**TaAlO4 (C2/m): the strain along [010] under uniaxial stress that gives the wanted volume per atom**

The aim is a volume per atom of 11.93 Å³ for TaAlO4 (C2/m), within 0.01 Å³. The strain along [010] under uniaxial stress required is searched for with PET-MAD-S 1.6 in UPET. Calculations are available for 0, +1.5, +3 and +4.5 % only.

Starting at 0 %, a value of 11.75 Å³ is obtained. The result is too low, and stretching a crystal usually gives it more volume. The next setting is therefore +3 %, for which 11.93 Å³ is obtained. The target of 11.93 Å³ is met within the tolerance, and the search is stopped.